Target transverse speed of sound within a set of crystals of space group P4mm that contain nickel

Which of 9 crystals of space group P4mm that contain nickel has a transverse speed of sound of 2.85 km/s, within 0.04 km/s? We calculate the transverse speed of sound for one candidate at a time, with PET-OMat-S in UPET 0.3.1. The mean atomic mass is available for all candidates:

| candidate | mean atomic mass (u) |
|---|---|
| Co2NiCu4Pt | 78.2 |
| MnNi3Pt4 | 126.4 |
| MnFeCo2Ni2Pt2 | 92.0 |
| Ti2Ta2Al5Ni | 65.1 |
| Al3CoNiCu | 43.7 |
| Al3NiPtIr | 87.8 |
| FeNi3Pt4 | 126.5 |
| MnFe2CoNi8 | 57.9 |
| TaAlNiRu | 91.9 |

Among crystals of space group P4mm that contain nickel, a higher mean atomic mass has mostly gone with a lower transverse speed of sound in earlier results, and the choice follows this.

The first calculation, for TaAlNiRu, gives 2.35 km/s. The value falls short, so we choose a lower mean atomic mass. MnFe2CoNi8, with 57.9 u, gives 3.28 km/s. A straight line through the last two results meets the target at a mean atomic mass of about 73.6 u, so we calculate Co2NiCu4Pt, the nearest remaining at 78.2 u, and get 2.55 km/s. A linear estimate from the last two results places the target near a mean atomic mass of 69.9 u. The closest remaining candidate is Ti2Ta2Al5Ni, at 65.1 u, which gives 3.21 km/s. The search has ended without a match. The results so far and the search rule put the wanted mean atomic mass between 65.1 u and 78.2 u, but no untried candidate falls in that range. The closest result came from Co2NiCu4Pt, with 2.55 km/s.